## Going through antimony-doped crystals for one with the wanted change in volume per atom

Which of these 12 antimony-doped crystals has a change in volume per atom of 2.5 %, give or take 0.1 %? We work through them one by one with MACE-MPA-0 runs in MACE.

Each candidate's distance to the site's neighbours is known from previous calculations and listed below.

```
candidate,crystal structure,defect,mean distance to neighbours (Å)
Si2Ge3Sn,Cm,"Sb-doped, cell of 36 atoms",2.6297
AlSiP3,Pnma,"Sb-doped, cell of 40 atoms",2.5753
Ge3N4,P6_3/m,"Sb-doped, cell of 28 atoms",1.9766
MgZnCd4Te6,Cm,"Sb-doped, cell of 36 atoms",3.0706
Si5GeN8,I-4,"Sb-doped, cell of 28 atoms",2.0400
Zn2Cd3Se2S3,Cm,"Sb-doped, cell of 30 atoms",2.6478
MgZnGe2O6,R3,"Sb-doped, cell of 40 atoms",2.0095
CdSnAs2,I-42d,"Sb-doped, cell of 32 atoms",2.6873
HfMoAs2,Imm2,"Sb-doped, cell of 36 atoms",2.7438
ZnHgSe2,P3m1,"Sb-doped, cell of 32 atoms",2.6998
MgHgSe2,P6_3mc,"Sb-doped, cell of 32 atoms",2.7505
MgHgTeSe,R3m,"Sb-doped, cell of 28 atoms",2.8026
```

Earlier work on antimony-doped crystals suggests a rule of thumb: where the distance to the site's neighbours is larger, the change in volume per atom is mostly smaller. We follow it here. We started with Sb-doped MgZnCd4Te6. Its change in volume per atom comes out at 1.2 %. Too low, so we chose Sb-doped Zn2Cd3Se2S3, with a smaller distance to the site's neighbours of 2.6478 Å. It gives 2.5 %. That settles it: this is the crystal we were looking for.